Which of 11 molybdenum vacancies in crystals that contain silicon has a defect formation energy of 2.846 eV, give or take 0.080 eV? To answer this, we calculate the defect formation energy of one candidate after another, using PET-OMat-S in UPET. Before starting, we gather the maximum shift of a host atom of each candidate from earlier calculations in the following table.

```
candidate	crystal structure	defect	max. shift of a host atom (Å)
WMoSi2Ge2	C2/m	Mo vacancy, cell of 35 atoms	0.06
Mo3Si	Pm-3n	Mo vacancy, cell of 31 atoms	0.14
TiNbMoSi6	P2	Mo vacancy, cell of 35 atoms	0.15
Ti2MoSi2	P4/mbm	Mo vacancy, cell of 39 atoms	0.12
Cr2MoSi6	C222	Mo vacancy, cell of 35 atoms	0.13
MoSi4C5	P3m1	Mo vacancy, cell of 39 atoms	0.12
WMoSi4	Cmmm	Mo vacancy, cell of 35 atoms	0.05
MoSiGe	I4mm	Mo vacancy, cell of 26 atoms	0.11
V2Mo8Si3Ge3	C2	Mo vacancy (13-fold site), cell of 31 atoms	0.24
WMoSi3Ge	P4mm	Mo vacancy, cell of 23 atoms	0.06
WMo2Si6	C222	Mo vacancy, cell of 35 atoms	0.11
```

For molybdenum vacancies in crystals that contain silicon, earlier results suggest that a larger maximum shift of a host atom mostly goes with a lower defect formation energy. This trend helps us decide which candidate to try next.

1. We begin the search with the Mo vacancy in V2Mo8Si3Ge3, obtaining a defect formation energy of 1.363 eV.
2. Too low. A crystal with a smaller maximum shift of a host atom should bring us closer, so we try the Mo vacancy in Mo3Si with 0.14 Å, which gives 1.961 eV.
3. Because the value is below the target, we look for a smaller maximum shift of a host atom and take the Mo vacancy in WMoSi2Ge2 (0.06 Å). Its result is 3.326 eV.
4. Too high. A crystal with a larger maximum shift of a host atom should bring us closer, so we try the Mo vacancy in WMo2Si6 with 0.11 Å, which gives 2.880 eV.

This matches the target of 2.846 eV, so the search stops after four runs.